# Matching a required mean nearest-neighbour distance within crystals of space group P3m1

Of 11 crystals of space group P3m1, which reaches a mean nearest-neighbour distance of 2.013 Å, within 0.020 Å? Calculations with PBE in VASP 6.6.1 answer this, one candidate at a time. Known mean atomic mass of the candidates:

```
candidate     mean atomic mass (u)
EuSnAsN                         90
Cd3Pb3Te4Se2                   136
Hf3W3CN5                        97
CrFeN2                          34
GaCuS2                          49
ZrSi3Ge4                        58
ScTaInC                         88
HgSiBiN                        113
MgCdCu2O4                       41
Ti2CrMo5N8                      46
Mg3Zn4CdSe8                     67
```

Within crystals of space group P3m1, earlier results show mean atomic mass and mean nearest-neighbour distance mostly rising together, a higher mean atomic mass with a larger mean nearest-neighbour distance. This guides the search.

Starting with EuSnAsN gives a mean nearest-neighbour distance of 2.370 Å. Too high. Next is a crystal with a lower mean atomic mass: GaCuS2, at 49 u. It gives 2.271 Å. The value lies above the target, so CrFeN2 is chosen for its lower mean atomic mass, 34 u. It yields 1.858 Å. Drawing a straight line through the two most recent results points to a mean atomic mass of roughly 40 u. Among the candidates left, MgCdCu2O4 lies closest, at 41 u, and its calculation returned 2.017 Å. This meets the target within the tolerance, so the search ends here with this crystal.